Which of 8 crystals that contain aluminium has a minimum direct gap of 3.14 eV, within 0.08 eV? The minimum direct gap is calculated with vdW-DF in SIESTA 5.4.2, one candidate at a time. Relaxation of the structures had been done with PBE+D3(BJ) ahead of these runs. Already known for every candidate is its mean atomic mass, given here.

```
candidate       mean atomic mass (u)
YAlO3 (R3m)                    32.78
LaAlO3 (R3m)                   42.78
Al2SeS (P-3m1)                 41.25
Al4PN3 (P-6m2)                 22.62
AlB7N8 (Imm2)                  13.42
AlB6N7 (Fmm2)                  13.56
ScAlO3 (P3m1)                  23.99
AlInO3 (R3m)                   37.96
```

Guiding the choice is a trend from earlier results for crystals that contain aluminium: those with a higher mean atomic mass mostly have a smaller minimum direct gap.

With AlInO3 as the starting point, the result is 0.90 eV. Below target, so the search moves to a lower mean atomic mass: AlB7N8 at 13.42 u gives 3.11 eV. That matches the target of 3.14 eV, so this is the crystal the search was looking for. Total: two runs.